# Finding a crystal with a given mean nearest-neighbour distance among crystals of space group P3m1

This section identifies which of 12 crystals of space group P3m1 has a mean nearest-neighbour distance of 2.1261 Å, within 0.0300 Å. We calculated candidates one by one with PBEsol in VASP. For each candidate, the table gives the known mean atomic mass.

```
candidate    mean atomic mass (u)
Al4Ga2As5P                  54.41
LuScO3                      53.58
MgSiP2                      28.58
Al2InBN4                    29.45
AlCuIr2                    118.74
CoAg5Pd3Sn3                106.14
B2SbAs                      54.58
Ta3Nb5C8                    68.97
Hg3TeSe2                   147.89
Mg2Zn3CdTe6                 93.56
CuPdSnBi                   124.41
HfTiSi2C4                   41.32
```

For crystals of space group P3m1, earlier results show that the mean nearest-neighbour distance is mostly larger where the mean atomic mass is higher. The search made use of this. The first calculation, for CoAg5Pd3Sn3, gives 2.7030 Å. The value is too high. The next candidate, Al2InBN4, has a lower mean atomic mass of 29.45 u and gives 1.7982 Å. A linear estimate places the target near a mean atomic mass of 57.24 u. The closest remaining candidate is B2SbAs, with 54.58 u, which gives 2.1208 Å. It is therefore the crystal we were looking for. The search took three runs.